I go through 9 crystals of space group R3 that contain oxygen one by one, calculating the band gap with LDA in SIESTA, until one is within 0.06 eV of 0.28 eV. Before these calculations I had relaxed all crystal structures with PBE. The mean atomic mass of each candidate, known before the search:

```
candidate  mean atomic mass (u)
Sc3GaO6                    30.1
SrSc2SnO6                  39.2
TaNbAg2O6                  58.6
Li2TaNbO6                  38.4
MnBiO3                     62.4
HfZn2GeO6                  47.8
HfCd2GeO6                  57.2
BaSc2SnO6                  44.2
CaSc2SnO6                  34.5
```

I go by a trend from earlier results for crystals of space group R3 that contain oxygen: the ones with a higher mean atomic mass mostly have a smaller band gap.

I start with SrSc2SnO6: 2.93 eV. That is above the target. I move to a higher mean atomic mass and take MnBiO3 (62.4 u), which gives 0.25 eV. It matches 0.28 eV within the tolerance, so this is the crystal I wanted.